The volume per atom of HfB2 (P6/mmm) should come to 9.622 Å³ (tolerance 0.030 Å³). The pressure is varied, and each setting is calculated with PBEsol in Quantum ESPRESSO. We can set up runs at 0, 4, 8, 12 and 16 GPa and at no other setting.

Starting at 0 GPa, the calculation gives 9.755 Å³. So far the value is too high. Known from physics: pressure lowers the volume per atom. Next run uses 4 GPa and gives 9.612 Å³. This meets the target of 9.622 Å³. Search ends. Interpolation between the runs puts exactly 9.622 Å³ at about 3.72 GPa.